Screening crystals that contain gallium for a target band gap

This search looks among 14 crystals that contain gallium for one with a band gap of 3.233 eV, within 0.200 eV. Candidates are calculated one by one with r2SCAN in the unnamed code. Earlier calculations report the volume per atom for all candidates. The values are collected in the following table.

```
candidate       structure  volume per atom (Å³)
GaBi          zinc blende                  32.1
Ga6PN5               P3m1                  12.6
Ga3In2N5            I-4m2                  12.9
Y2AlGaO6               R3                  10.6
Al2GaB3As6           P3m1                  18.2
ThGaSi              I-4m2                  21.4
Y2ScGa2InN6            Cm                  12.3
NbGa2SbO8              Cm                  12.4
LaSc2GaO6              R3                  12.0
GaIn4AsP4             R3m                  25.2
Lu2Ga8Fe           P4/mmm                  17.0
MgZnAl2Ga2O8         Imm2                   9.9
AlGaIn2P4            P3m1                  23.0
LaScAlGaO6             R3                  10.9
```

Earlier results for crystals that contain gallium show a trend. Those with a larger volume per atom mostly have a smaller band gap. We use this to guide the choice. The search begins with Ga3In2N5. Its band gap is 0.862 eV. The value falls short of the target. MgZnAl2Ga2O8, whose volume per atom is smaller at 9.9 Å³, is calculated next. It gives 4.310 eV. A linear estimate from the last two results gives a volume per atom of about 10.8 Å³. The closest remaining candidate is LaScAlGaO6, at 10.9 Å³. It gives 5.060 eV. Against the rule of thumb, LaScAlGaO6 gives a value further from the target. The volume per atom does not tell the whole story. We continue. Since the value is too high, we move to a larger volume per atom. The candidate is Ga6PN5 (12.6 Å³), which gives 0.000 eV. Joining the last two results by a straight line points to a volume per atom near 11.5 Å³. LaSc2GaO6 is nearest among those left, with 12.0 Å³, and gives 4.892 eV. This is too high, so the next candidate has a larger volume per atom: NbGa2SbO8, with 12.4 Å³. It gives 3.266 eV. The result is close enough to the target of 3.233 eV. This crystal is the answer, found after six runs.